Among 11 titanium-doped crystals that contain oxygen, we looked for a change in volume per atom of 1.367 % to within 0.100 %, calculating one candidate at a time with rigid-ion Morse in LAMMPS. The distance to the site's neighbours of each candidate was already known from earlier calculations and is listed below.

| candidate | crystal structure | defect | mean distance to neighbours (Å) |
|---|---|---|---|
| ZrSn3O8 | Immm | Ti-doped, cell of 24 atoms | 1.9980 |
| ZrO2 | I4_1/amd | Ti-doped, cell of 30 atoms | 1.9954 |
| Ba2ZrSnO6 | Fm-3m | Ti-doped, cell of 40 atoms | 2.0072 |
| SnO2 | I4_1/amd | Ti-doped, cell of 30 atoms | 1.9815 |
| ZrGeO4 | I4_1/a | Ti-doped, cell of 24 atoms | 1.8006 |
| GeSn3O8 | P2 | Ti-doped, cell of 24 atoms | 1.9697 |
| Mg2ZrO4 | Imma | Ti-doped, cell of 28 atoms | 1.9667 |
| Ba3SiO5 | I4/mcm | Ti-doped, cell of 36 atoms | 1.7432 |
| BaSnO3 | cubic perovskite | Ti-doped, cell of 40 atoms | 2.0029 |
| Mg2SiSnO6 | R3 | Ti-doped, cell of 40 atoms | 1.9529 |
| ZrSiO4 | I-4m2 | Ti-doped, −3.6% biaxial strain in the (001) plane, cell of 30 atoms | 1.7499 |

The choice followed earlier results for titanium-doped crystals that contain oxygen, in which a larger distance to the site's neighbours was mostly accompanied by a smaller change in volume per atom.

1. For Ti-doped Mg2ZrO4, the first candidate, the result was −2.144 %.
2. The result fell short of the target, so we went to Ti-doped Ba3SiO5, whose distance to the site's neighbours of 1.7432 Å is smaller. It gave 1.561 %.
3. The last two results, on a straight line, pointed to a distance to the site's neighbours of about 1.7549 Å. Among those left, Ti-doped ZrSiO4 (1.7499 Å) was nearest. Its result was −0.881 %.

Between 1.7432 Å and 1.7499 Å was where the distance to the site's neighbours of the wanted crystal should have been, according to the search rule and the results collected. When the search ended, no candidate left untried had a distance to the site's neighbours in that range. The result nearest to it came from Ti-doped Ba3SiO5, at 1.561 %.